Search among crystals of space group P3m1 for a prescribed mean nearest-neighbour distance

Among 11 crystals of space group P3m1, one with a mean nearest-neighbour distance of 1.9612 Å, within 0.0300 Å, is sought. The mean nearest-neighbour distance is calculated for one candidate at a time at the PET-OMat-S level with UPET.

The following table gives the mean atomic mass of each candidate, which is known in advance.

```
candidate    mean atomic mass (u)
ZrSi5SnC5                   34.20
Co5NiAg6                    83.38
MgZn2CdO4                   41.43
Al2In4Sb3N3                 76.71
AlCu                        45.26
CoCuSbAs                    79.79
GaInAs2                     83.60
AlIn2Sb2As                  95.84
ZrTiTaN3                    60.34
VTlSnC                      96.51
YAl5N6                      25.65
```

Among crystals of space group P3m1, a larger mean nearest-neighbour distance has mostly been found together with a higher mean atomic mass in earlier work. The selection is guided accordingly.

The search begins with ZrTiTaN3, for which a mean nearest-neighbour distance of 2.1911 Å is calculated. As the result is too high, MgZn2CdO4 is calculated next, its mean atomic mass of 41.43 u being lower. It yields 2.0176 Å. The target is estimated at a mean atomic mass of about 35.28 u by a straight line through the last two points, and ZrSi5SnC5, with 34.20 u, is the closest remaining choice. It gives 1.9752 Å. This result is within the tolerance, so this crystal was identified as the one sought.